Dependence of the volume per atom of BeSO4 (I-4) on strain along [110] under uniaxial stress

The aim is to find the strain along [110] under uniaxial stress at which the volume per atom of BeSO4 (I-4) reaches 11.667 Å³, within 0.010 Å³. This is determined by calculations with PBEsol in VASP 6.6.1. Results may be obtained at -3, -2, -1 and 0 %, but not at intermediate or other settings.

The initial run is made at 0 % and gives 11.861 Å³. At this stage the result was too high. It is known that stretching a crystal usually gives it more volume. Accordingly, the search moved to -1 %, where the calculated value was 11.760 Å³. A linear estimate from the last two runs places the target near -1.9 %. The closest available setting is -2 %, which gives 11.661 Å³. This result lies within the tolerance, and the search ended.